Which of 10 crystals of four elements has an effective electron mass of 1.2 mₑ, within 0.1 mₑ? The effective electron mass is calculated for one candidate at a time, with PBEsol in VASP. Earlier calculations give the band gap of each candidate. The table below lists them.

```json
[
  {"candidate": "ScGa2Cu3O6 (C2/m)", "band gap (eV)": 1.5},
  {"candidate": "LaScAl2O6 (P-3m1)", "band gap (eV)": 3.5},
  {"candidate": "La3Al4BiO12 (Im-3m)", "band gap (eV)": 3.8},
  {"candidate": "AlGaCu2Se4 (P222_1)", "band gap (eV)": 0.5},
  {"candidate": "NiSnBi2O6 (R3)", "band gap (eV)": 0.8},
  {"candidate": "NaLiCu2S2 (Immm)", "band gap (eV)": 1.5},
  {"candidate": "Mg2CdTe2Se (P3m1)", "band gap (eV)": 1.1},
  {"candidate": "SrMgFeH6 (F-43m)", "band gap (eV)": 1.4},
  {"candidate": "Si3Ge2SnN8 (C2/m)", "band gap (eV)": 1.2},
  {"candidate": "Li2TaNbO6 (C2/c)", "band gap (eV)": 3.8}
]
```

For crystals of four elements, earlier results link a larger band gap with a larger effective electron mass in most cases. The choice of the next candidate followed this rule. The search begins with Si3Ge2SnN8, which gives 0.3 mₑ. This falls short of the target. LaScAl2O6 is chosen next, since its band gap of 3.5 eV is larger. The result is 0.4 mₑ. The result is below the target. So the next candidate has a larger band gap: La3Al4BiO12, at 3.8 eV. It gives 1.1 mₑ. This crystal is the one sought. The search needed three runs in total.